**Finding the pressure at which Ge (diamond) has the desired volume per atom**

Calculations with PBE, run in the unnamed plane-wave code, are used to find the pressure that gives Ge (diamond) a volume per atom of 24.79 Å³ within 0.20 Å³. Runs can be carried out at the following settings only: -2, -1, 0, 0.9, 2.1, 4.5, 9, 15, 22.5 and 30 GPa.

Starting at 2.1 GPa, the result is 23.13 Å³. As pressure lowers the volume per atom, and the present result is too low, the setting 0 GPa lies on the appropriate side. Its run gives 23.91 Å³. The last two runs, joined by a straight line, point to about -2.37 GPa. At -2 GPa, the nearest setting available, the result is 24.81 Å³. This is within the tolerance, and the search ends here.